At which pressure does the mean nearest-neighbour distance of Mg2ZnCdO4 (P4/mmm) reach 2.180 Å, within 0.002 Å? To answer this, calculations with PET-MAD-S 1.6 in UPET are run at several settings. Runs can be made at 0, 3, 6 and 12 GPa, but not at values in between or beyond these.

The search opens with a run at 0 GPa, and the result is 2.195 Å. The result up to this point is too high. It is known that pressure usually brings the atoms closer together, so the setting has to be shifted accordingly, and with 6 GPa the calculation gives 2.169 Å. A linear estimate from the last two runs places the target at roughly 3.5 GPa, so the next run is at the nearest available setting, 3 GPa. It gives 2.181 Å. This lies within the tolerance of the target, so the search ends here.